The goal is to find, among 10 crystals that contain iodine, a crystal whose minimum direct gap is 2.01 eV to within 0.04 eV. The minimum direct gap was computed with optB88-vdW in VASP 6.6.1, candidate by candidate. The table below lists the mean nearest-neighbour distance of each candidate, as known from earlier calculations.

| candidate | mean nearest-neighbour distance (Å) |
|---|---|
| TlI (rock salt) | 3.505 |
| CuI (P4/nmm) | 2.680 |
| AgI (P4/nmm) | 2.918 |
| CuI (R3m) | 2.623 |
| CuI (zinc blende) | 2.626 |
| Cu4ICl3 (P-43m) | 2.390 |
| CdI2 (R-3m) | 3.027 |
| TlI (Cmcm) | 3.360 |
| LiI (wurtzite) | 2.763 |
| Ca2PI (R-3m) | 2.975 |

Looking at earlier results for crystals that contain iodine, those with a larger mean nearest-neighbour distance tend to have a larger minimum direct gap. I used that to pick candidates.

I started with Cu4ICl3, which gives 0.63 eV. Since the result is below the target, I picked a crystal with a larger mean nearest-neighbour distance, AgI with 2.918 Å, and got 1.22 eV. Too low means going to a larger mean nearest-neighbour distance. For CdI2 (mean nearest-neighbour distance 3.027 Å) the result is 2.00 eV. This crystal fits 2.01 eV, which means the search is over after three runs.